Using PBEsol in VASP, we calculate the maximum zone-centre phonon frequency without LO shift of 11 crystals of space group P3m1 that contain phosphorus one by one until one comes within 20.0 cm⁻¹ of 403.0 cm⁻¹.

We start from the bulk modulus of the candidates, which earlier calculations have already provided.

| candidate | bulk modulus (GPa) |
|---|---|
| AlGa3P4 | 85.07 |
| SrCd2SbP | 50.19 |
| GaB2SbP2 | 108.30 |
| Ga2InP3 | 76.46 |
| Ga3In3AsP5 | 71.32 |
| In2TlP3 | 62.44 |
| Ga3As2P | 73.95 |
| AlIn5As3P3 | 63.67 |
| Ga2PN | 111.41 |
| InB2SbP2 | 90.46 |
| AlB2SbP2 | 107.07 |

Earlier results for crystals of space group P3m1 that contain phosphorus show that those with a higher bulk modulus mostly have a higher maximum zone-centre phonon frequency without LO shift. We use that to pick the next candidate.

1. Our first calculation is for In2TlP3. The result is 320.5 cm⁻¹.
2. The result is below the target, so we move to a higher bulk modulus and try Ga3As2P, at 73.95 GPa. It gives 353.6 cm⁻¹.
3. A linear estimate based on the last two results lands at a bulk modulus of about 91.13 GPa. The nearest remaining candidate, InB2SbP2 (90.46 GPa), gives 698.8 cm⁻¹.
4. A linear estimate from the last two results points to a bulk modulus of roughly 76.31 GPa. The closest remaining candidate is Ga2InP3, at 76.46 GPa, which gives 368.7 cm⁻¹.
5. To bring the value up, we choose a crystal with a higher bulk modulus, namely AlGa3P4 (85.07 GPa). The result is 443.1 cm⁻¹.

After five runs, the search ends without a hit. The results and the search rule point to a bulk modulus between 76.46 GPa and 85.07 GPa for the crystal we are after, and no candidate left on the list sits there. Closest result: Ga2InP3, with 368.7 cm⁻¹.